The target is a Fermi velocity of 3.337 ×10⁵ m/s for Co3Pt (Cu3Au type), within 0.007 ×10⁵ m/s. To find the pressure that gives it, runs with PBEsol in FLEUR MaX-R8.1 were made. For this search, the permitted settings are 0, 5, 10, 15 and 20 GPa and no others.

At 5 GPa, the first run gives 3.356 ×10⁵ m/s. The result exceeds the target. To find which way to move, a second run is made at 10 GPa, with 3.388 ×10⁵ m/s.

From a linear estimate through the last two runs, the target lies at about 2.0 GPa. The closest setting, 0 GPa, gives 3.321 ×10⁵ m/s. Neither 0 GPa nor 5 GPa comes within the tolerance, although their results enclose 3.337 ×10⁵ m/s and no setting lies between them. Of the two, 0 GPa is closer, with 3.321 ×10⁵ m/s. Interpolating linearly gives about 2.3 GPa as the point where 3.337 ×10⁵ m/s would be reached.